Calculations with PBE in Quantum ESPRESSO are used to find out at which strain along [001] under uniaxial stress the mean nearest-neighbour distance of SrCaAl2O6 (P4/mmm) equals 2.0556 Å, within 0.0002 Å. Only the following settings are available for runs: -1.5, -0.75, 0, +0.75 and +1.5 %.

Starting at +1.5 %, we find 2.0560 Å. Here stretching a crystal usually moves its atoms apart. With the value so far too high, that places the next run at +0.75 %, and the result there is 2.0555 Å.

That is within the tolerance, and the search is complete. An interpolation between the runs places the exact value of 2.0556 Å at about +0.900 %.